## Which pressure gives ScInO3 (R32) the band gap I wanted

I searched for the pressure at which the band gap of ScInO3 (R32) comes to 2.973 eV, with a tolerance of 0.008 eV, running PBEsol in VASP. Runs are only possible at 0, 2, 4, 6 and 8 GPa, so I'll stick to those.

I started at 0 GPa and got 2.837 eV. A run at one limit of the range gave a value that is too low. The search can only move inward from there. Next comes 4 GPa, with a result of 2.930 eV. From a linear estimate on the last two runs, the target should be at about 5.8 GPa. I went with 6 GPa, the nearest option, and it gives 2.970 eV. That is within the tolerance, so I stopped there.